This entry identifies which of 8 crystals that contain silicon has an effective hole mass of 1.787 mₑ, within 0.060 mₑ. It calculates the effective hole mass for one candidate at a time with PBEsol in GPAW.

Earlier calculations provide the band gap of every candidate. The table shows these values.

| candidate | band gap (eV) |
|---|---|
| ZnCdCu4Si2Se8 (Pm) | 0.4 |
| K3SiH7 (P4/mbm) | 2.9 |
| Si9Sn (I-4) | 0.5 |
| SrSiAs2 (I-42d) | 0.6 |
| Li2CdSiSe4 (I-4) | 2.4 |
| Si2SnPbS6 (R3) | 1.1 |
| Si2SnS3O3 (P1) | 1.9 |
| Ti4PdPt3Si3Sn (R3m) | 0.8 |

For crystals that contain silicon, earlier results link a larger band gap to a larger effective hole mass in most cases. The choice of the next candidate follows this trend.

The first result, for SrSiAs2, is 0.231 mₑ. The value is too low, so K3SiH7, with a larger band gap of 2.9 eV, comes next and gives 1.822 mₑ. The crystal therefore fits the target, which ends the search.